### Crystals of space group P4/mmm that contain oxygen: selection of a crystal with a given mean nearest-neighbour distance

For 12 crystals of space group P4/mmm that contain oxygen, the task is to find one whose mean nearest-neighbour distance equals 2.072 Å within 0.007 Å, by calculating the mean nearest-neighbour distance of single candidates in Quantum ESPRESSO with PBE. The table below lists the candidates together with their mean atomic mass, which is available beforehand.

\begin{tabular}{lr}
\hline
candidate & mean atomic mass (u) \\
\hline
TiAu2MoO6 & 63.4 \\
ZnCuO2 & 40.2 \\
La2TiRuO6 & 52.3 \\
LaYFe2O6 & 43.5 \\
Sr2InAgO4 & 57.7 \\
Ca2TiSnO6 & 34.3 \\
Sr2HfRuO6 & 55.1 \\
LaLuTi2O6 & 50.6 \\
BaYAu2O5 & 77.8 \\
La2PdSiO6 & 50.8 \\
TaSnPb2O6 & 81.0 \\
La2ScAlO6 & 44.6 \\
\hline
\end{tabular}

Earlier results for crystals of space group P4/mmm that contain oxygen show that those with a higher mean atomic mass mostly have a larger mean nearest-neighbour distance. This is used to guide the choice of candidates.

1. LaLuTi2O6 was calculated first and yielded 2.096 Å.
2. Since the value was above the target, La2ScAlO6 was tried next, with a lower mean atomic mass of 44.6 u. The result was 2.091 Å.
3. As the last result is too high, ZnCuO2, with a lower mean atomic mass (40.2 u), was calculated next and gave 2.022 Å.
4. A straight line through the last two results put the target at a mean atomic mass of about 43.4 u. Of the remaining candidates, LaYFe2O6 came nearest (43.5 u) and gave 2.067 Å.

With this result inside the tolerance, the search among the crystals was concluded after four runs.